Search over biaxial strain in the (11-20) plane for a target band gap in ZnGeO3 (R-3)

We search for the biaxial strain in the (11-20) plane at which the band gap of ZnGeO3 (R-3) reaches 1.801 eV within 0.010 eV, computing each run with PBEsol in CP2K. The setup permits runs at -1.5, 0, +1.5 and +3 %. No intermediate or further settings enter the calculation.

We start at 0 % and obtain 1.921 eV. The result exceeds the target. We test +3 % to learn which way the value moves and get 1.717 eV. A straight line through the last two runs reaches the target at about +1.8 %. The nearest available setting is +1.5 %, and it gives 1.801 eV. That meets the tolerance, so no further run is needed.